Among 11 crystals that contain titanium, we look for one with a maximum zone-centre phonon frequency without LO shift of 152.32 cm⁻¹, to within 20.00 cm⁻¹. Candidates are calculated one after another with SevenNet-0 in SevenNet.

Known values of the mean atomic mass for the candidates are listed here.

| candidate | structure | mean atomic mass (u) |
|---|---|---|
| TiW | CsCl type | 116 |
| ZrTi2Ge3O9 | P4/mmm | 37 |
| TiNbMoN3 | P3m1 | 46 |
| TiNbFe4 | F-43m | 61 |
| TiNbAl2 | I-4m2 | 49 |
| MgTiO3 | I4/mcm | 24 |
| Ti4TeSe3 | P-6m2 | 69 |
| ZrTiNbN3 | Imm2 | 46 |
| TiNb3CN3 | R3m | 48 |
| Hf2TiCN2 | P-3m1 | 74 |
| TiIrRu2O8 | Pmmm | 48 |

Earlier results hold a useful trend for crystals that contain titanium. Their maximum zone-centre phonon frequencies without LO shift mostly fall as their mean atomic masses rise, so a higher mean atomic mass points to a lower maximum zone-centre phonon frequency without LO shift, and this guides the choice. First comes Ti4TeSe3, whose maximum zone-centre phonon frequency without LO shift is 254.17 cm⁻¹. Above the target: the next choice is Hf2TiCN2, with a higher mean atomic mass of 74 u, giving 600.83 cm⁻¹. The step to Hf2TiCN2 went the wrong way, contrary to the rule of thumb. The mean atomic mass is only part of the picture. Since the value is too high, a higher mean atomic mass is needed. TiW, with 116 u, gives 161.81 cm⁻¹. The match is within the tolerance, so the search over crystals is complete.